Which of 14 crystals of space group Cm had an effective hole mass of 0.211 mₑ, within 0.020 mₑ? To find out, we calculated the effective hole mass of one candidate at a time, using r2SCAN in the unnamed code. Earlier calculations had given us the band gap for each candidate. The table below lists them.

```json
[
  {"candidate": "Si2Ge2Sn", "band gap (eV)": 0.5},
  {"candidate": "Sc2Ge2Te4Se", "band gap (eV)": 0.7},
  {"candidate": "LaScTa2S8", "band gap (eV)": 1.0},
  {"candidate": "Zn3In3AsP2Te3", "band gap (eV)": 0.8},
  {"candidate": "Si7Ge2Sn", "band gap (eV)": 0.4},
  {"candidate": "Zn3Al3Sb2AsSe3", "band gap (eV)": 1.0},
  {"candidate": "MgZnCd4Te6", "band gap (eV)": 1.4},
  {"candidate": "MgZn2Te2Se", "band gap (eV)": 1.5},
  {"candidate": "SiGeSnN4", "band gap (eV)": 1.6},
  {"candidate": "ZnCd2Hg2S5", "band gap (eV)": 0.9},
  {"candidate": "AlIn5As2P4", "band gap (eV)": 1.1},
  {"candidate": "InBN2", "band gap (eV)": 1.2},
  {"candidate": "SiC11", "band gap (eV)": 2.4},
  {"candidate": "ZnHgSe2", "band gap (eV)": 0.4}
]
```

We used a trend seen in earlier results for crystals of space group Cm: those with a larger band gap mostly had a larger effective hole mass. This guided which candidate we picked.

We began with Sc2Ge2Te4Se and obtained an effective hole mass of 0.166 mₑ. The result was below the target. We therefore picked Zn3In3AsP2Te3, with a larger band gap of 0.8 eV, and got 0.205 mₑ. This was the crystal we had been looking for, so the search stopped here.